At which biaxial strain in the (110) plane does Ge (Ia-3) have a volume per atom of 21.012 Å³? A deviation of up to 0.060 Å³ is accepted. The search uses PBEsol calculations run in GPAW. Only the settings -1.5, 0, +1.5 and +3 % are available for runs.

At -1.5 %, the first run gives 20.573 Å³.
Status: the value is too low. Known relation: stretching a crystal usually gives it more volume. Next setting: +1.5 %. Result: 21.407 Å³.
By a straight line through the last two points, the target lies near +0.1 %. 0 % is the nearest setting available. It yields 20.979 Å³.
This matches the target of 21.012 Å³ closely enough. The search ends.

All runs from this protocol are collected in the following table. They appear in the order of execution.

| strain (%) | volume per atom (Å³) |
|---|---|
| -1.5 | 20.573 |
| 1.5 | 21.407 |
| 0 | 20.979 |